Finding the pressure that gives Al2In4Sb3N3 (P3m1) a target volume per atom

The question addressed here is what pressure gives Al2In4Sb3N3 (P3m1) a volume per atom of 20.30 Å³, to within 0.03 Å³. Each step is a calculation with r2SCAN+rVV10, carried out in VASP 6.6.1. The available settings are limited to 0, 0.5, 1 and 1.5 GPa.

The first run, at 0 GPa, gives 20.54 Å³. The current value is too high, and pressure lowers the volume per atom. The search therefore continued with 1 GPa, which produced 20.17 Å³. The last two runs, joined by a straight line, point to about 0.65 GPa. Taking the nearest available setting, 0.5 GPa, gives 20.32 Å³. The result falls within the tolerance, which completes the search.